# Matching a target density within crystals of space group Pm-3m

Problem: which of 11 crystals of space group Pm-3m has a density of 4.7 g/cm³, within 0.2 g/cm³? The density is calculated with PBE in Quantum ESPRESSO, one candidate at a time. The table gives the known mean atomic mass of the candidates:

```
candidate  mean atomic mass (u)
Pb4Te3Se                    161
Fe3RhN                       57
RbNa3H4                      20
Na3LiI4                      73
Na3SI                        46
Na3LiH4                      10
Ba3PN                        91
Li4Br3Cl                     38
Sc3InC                       52
Sr3CaF8                      38
Zn3CdF8                      38
```

Since earlier results for crystals of space group Pm-3m mostly pair a higher mean atomic mass with a higher density, this trend directs the search.

For Na3LiI4, the first candidate, the calculation gives 3.7 g/cm³. To bring the value up, Ba3PN is taken next, since its mean atomic mass is higher (91 u). The result is 4.8 g/cm³. That matches the target of 4.7 g/cm³, and the search stops after two runs.